Which pressure gives Si (Cmcm) the lattice parameter a I want

I wanted the pressure at which Si (Cmcm) has a lattice parameter a of 3.77 Å, to within 0.01 Å. To find it, I ran PET-MAD-S 1.6 in UPET 0.3.1. I have 0, 2, 4, 6 and 8 GPa to choose from when setting up runs, and nothing in between.

Starting at 0 GPa, I get 3.83 Å. The result so far is too high. Since pressure usually shortens the lattice parameters, I moved to 2 GPa, which gives 3.79 Å. Not far enough yet, so the next run is further along at 4 GPa, which gives 3.76 Å. That is within the tolerance, so the search ends here.